Calculations with MACE-MPA-0 in MACE 0.3.16 were performed for one candidate at a time, in order to identify among 13 crystals that contain aluminium one whose elastic constant C33 is 232.9 GPa, within 10.0 GPa. For each candidate, the volume per atom is known from previous calculations and is shown in the table below.

```
candidate	structure	volume per atom (Å³)
LuScAl2O6	P-3m1	10.966
AlInCu2O4	R-3m	12.273
Sc2AlCo	P4/mmm	17.181
Al2CuAgTe4	I-42m	29.879
TiAlRh	P3m1	15.141
Mn2Al2GaGe	P4mm	14.943
Ti4Al2PC	P-3m1	15.003
Al8C4S3O	R3m	15.100
NbAlRu2	P4/mmm	14.945
Al2B2Sb2AsP	R3m	20.459
Y2ScAlN4	R-3m	12.305
AlGaMo4C2	P-6m2	13.257
YAl2InO6	P-3m1	11.680
```

Earlier results for crystals that contain aluminium show that those with a larger volume per atom mostly have a lower elastic constant C33. This relation was used to guide the choice of candidates.

The calculation for Ti4Al2PC, taken first, gave 263.3 GPa.

This result is too high, so a candidate with a larger volume per atom was taken next: Sc2AlCo, with a volume per atom of 17.181 Å³. It gave 119.2 GPa.

By a linear estimate from the two latest results, the target corresponds to a volume per atom of about 15.462 Å³. The closest remaining candidate, TiAlRh at 15.141 Å³, yielded 227.8 GPa.

This crystal is thus the one that was looked for, and no further candidates were calculated.